Screening of crystals of space group I4/mmm that contain aluminium for a specified elastic constant C44

The task is to find which of 12 crystals of space group I4/mmm that contain aluminium has an elastic constant C44 of 162 GPa, to within 4 GPa. The elastic constant C44 is calculated for one candidate at a time with PET-OMat-S in UPET.

Previous calculations provide the mean nearest-neighbour distance for each candidate, as follows.

```
candidate   mean nearest-neighbour distance (Å)
Mn4Al3                                   2.4423
Cr2Al                                    2.4919
AlCo2Cu2                                 2.4540
Sc2AlN3                                  2.1000
AlCu3Pt4                                 2.6357
Al4Co2RhRu                               2.5239
Al4Co2CuRu                               2.4756
YAl8Co4                                  2.5567
Al2Ru                                    2.6071
Al3Mo                                    2.6924
TaAl2Ag                                  2.8470
Al3Mo2                                   2.6236
```

In crystals of space group I4/mmm that contain aluminium, earlier calculations show the elastic constant C44 tending to be lower when the mean nearest-neighbour distance is larger. Candidates are chosen with this in mind. Starting with AlCo2Cu2, the elastic constant C44 comes out at 127 GPa. Next comes Mn4Al3, chosen for its smaller mean nearest-neighbour distance of 2.4423 Å because the last result was too low, and it yields 164 GPa. This crystal fits the target, and the search stops here.